To find a band gap of 1.9 eV, within 0.1 eV, among 9 crystals that contain arsenic, we evaluate the candidates one at a time with HSE03 in VASP. The structures we use had previously been relaxed with a different method, PBE.

The table below lists the mean atomic mass of each candidate, which is already known.

| candidate | mean atomic mass (u) |
|---|---|
| Ga2In3As5 (I-4m2) | 85.85 |
| RbHg4As3 (P4/mmm) | 139.07 |
| Al2GaBAs4 (Pm) | 54.27 |
| Al3AsP2 (P3m1) | 36.30 |
| In3AsP2 (P3m1) | 80.22 |
| Li6BiAs (P4/mmm) | 40.69 |
| Zn2As2O7 (C2/m) | 35.69 |
| Ga3AsP2 (P3m1) | 57.67 |
| La4As3N (Pm-3m) | 99.30 |

Earlier results indicate that, within crystals that contain arsenic, the band gap is mostly smaller where the mean atomic mass is higher. This trend guides the selection.

The first candidate is Ga3AsP2, and its band gap is 1.7 eV. The result falls short of the target. We turn to a crystal with a lower mean atomic mass, Al2GaBAs4 with 54.27 u, and obtain 0.9 eV. The result for Al2GaBAs4 runs against the rule of thumb and moves away from the target. Since the mean atomic mass is not the whole story, the search carries on. Since the value is too low, the search moves to Al3AsP2, whose mean atomic mass is lower at 36.30 u. Its result is 1.9 eV. This meets the target of 1.9 eV, so this crystal is the one sought.